This study identifies, by calculation, the biaxial strain in the (001) plane required for the maximum zone-centre phonon frequency without LO shift of TiFe2Sn (Heusler) to equal 281 cm⁻¹ within 1 cm⁻¹. All runs use PBEsol as implemented in VASP 6.6.1. The settings considered here are limited to -1.5, -1, -0.5 and 0 %.

The first calculation, at -0.5 %, gives 277 cm⁻¹. As the result lies below the target and the direction of change is not yet known, a second calculation is carried out at -1.5 %. It gives 286 cm⁻¹.

A straight line through the last two runs reaches the target at approximately -0.94 %. The nearest available setting, -1 %, gives 281 cm⁻¹. As this matches 281 cm⁻¹ within the tolerance, the procedure is complete after three runs.